Worked solution: a target maximum zone-centre phonon frequency without LO shift among crystals of space group Pa-3

I want to find, among 11 crystals of space group Pa-3, one with a maximum zone-centre phonon frequency without LO shift of 207.3 cm⁻¹ within 20.0 cm⁻¹. Each candidate is calculated separately with PET-OMat-S in UPET.

Earlier calculations give the bulk modulus of each candidate, as listed below.

```
candidate  bulk modulus (GPa)
AlAs                       64
AlSb                       45
GeO2                      231
CoSb2                      99
RuSe2                     140
RuTe2                     113
SnO2                      188
GaAs                       56
PtAs2                     139
NiAs2                     117
RuS2                      163
```

Among crystals of space group Pa-3, a higher bulk modulus has mostly gone with a higher maximum zone-centre phonon frequency without LO shift in earlier results, and this guides my choice.

The first candidate is PtAs2. Its maximum zone-centre phonon frequency without LO shift is 278.4 cm⁻¹.

To bring the value down I need a lower bulk modulus, so I calculate NiAs2 (117 GPa) and find 265.2 cm⁻¹.

Too high. I move to a lower bulk modulus and choose RuTe2 (113 GPa), which gives 219.1 cm⁻¹.

This crystal is the answer, and I need no further candidates.